Runs with PBE in Quantum ESPRESSO are used to find the biaxial strain in the (0001) plane at which Rb2PdC2 (P-3m1) reaches a strain normal to the plane of -0.07 %. A deviation of up to 0.01 % is accepted. Calculations are available only at -1.5, -0.75, +0.75 and +1.5 %.

The first run is at +1.5 %. It gives -0.12 %. A result that is too low calls for a change of setting. The change is chosen because a crystal that is stretched in a plane usually gets thinner across it. -0.75 % is taken next. It yields 0.07 %. A linear estimate gives about +0.91 %. The run is made at +0.75 %, as close as the settings allow. The result is -0.06 %. This is within the tolerance. The search ends here.